## Determination of the strain along [001] under uniaxial stress at which SiGe3C4 (P-43m) attains a target mean nearest-neighbour distance

It was to be determined at which strain along [001] under uniaxial stress the mean nearest-neighbour distance of SiGe3C4 (P-43m) comes to 1.9242 Å within 0.0005 Å. Calculations were performed with Quantum ESPRESSO at the PBEsol level. Runs are available at -1, 0, +1 and +2 % only.

The search was started at 0 %. The result was 1.9269 Å. So far the result is too high. It is known that stretching a crystal usually moves its atoms apart. Accordingly, -1 % is chosen as the next setting, and 1.9240 Å is obtained.

The tolerance is met, and the search is concluded with two runs in total. An exact value of 1.9242 Å would, by interpolation between the runs, correspond to about -0.93 %.